## Biaxial strain in the (100) plane and the density of TaAlO4 (Cmmm)

Target: a density of 6.8 g/cm³ for TaAlO4 (Cmmm), within 0.1 g/cm³. Variable: biaxial strain in the (100) plane. Method: PBE in VASP 6.6.1. Runs can be made only at -1, 0, +1 and +2 %. Settings in between cannot be run.

Start at 0 %. Result: 7.1 g/cm³.

Because stretching a crystal usually lowers its density and the current value is too high, the next setting to try is +1 %. This yields 7.0 g/cm³.

The step was in the right direction. It was too small. At +2 % the value is 6.8 g/cm³.

The tolerance is met. The search stops here.